The question is at which pressure the volume per atom of Co5Si3Ge2 (P4/mmm) comes to 10.947 Å³, within 0.020 Å³. It is settled by PBEsol calculations run in the unnamed plane-wave code. Calculations are available at 0, 2, 4, 6 and 8 GPa and at no other settings.

The first run, at 0 GPa, gives 11.047 Å³.

Next run: 4 GPa, chosen because the value is too high and pressure lowers the volume per atom. It gives 10.843 Å³.

The last two runs give a linear estimate of about 2.0 GPa. Nearest available: 2 GPa, with 10.941 Å³.

Close enough to 10.947 Å³, and the search stops here.